Among 11 crystals with the zinc-blende structure, the question is which has a maximum zone-centre phonon frequency without LO shift of 97.8 cm⁻¹, within 10.0 cm⁻¹. To answer it, candidates are calculated in turn with MACE-MPA-0 in MACE. The table below lists the bulk modulus of each candidate, taken from earlier calculations.

\begin{tabular}{lr}
\hline
candidate & bulk modulus (GPa) \\
\hline
MoC & 153.9 \\
SiGe & 75.2 \\
GaP & 80.2 \\
InN & 111.7 \\
ZnSe & 57.7 \\
GeSn & 52.1 \\
HgTe & 38.1 \\
InAs & 52.5 \\
GaN & 153.0 \\
HgS & 48.4 \\
BN & 350.6 \\
\hline
\end{tabular}

Within crystals with the zinc-blende structure, the maximum zone-centre phonon frequency without LO shift has mostly been higher where the bulk modulus is higher, according to earlier results. This rule, limited to crystals with the zinc-blende structure, steers the choice of candidates. The first calculation, for GaN, gives a maximum zone-centre phonon frequency without LO shift of 498.4 cm⁻¹. Because this is too high, we try HgS, which has a lower bulk modulus (48.4 GPa), and obtain 150.0 cm⁻¹. Since the result lies above the target, we turn to a crystal with a lower bulk modulus. This is HgTe, at 38.1 GPa, and it gives 95.9 cm⁻¹. With this result the search is complete, and this is the crystal that was looked for.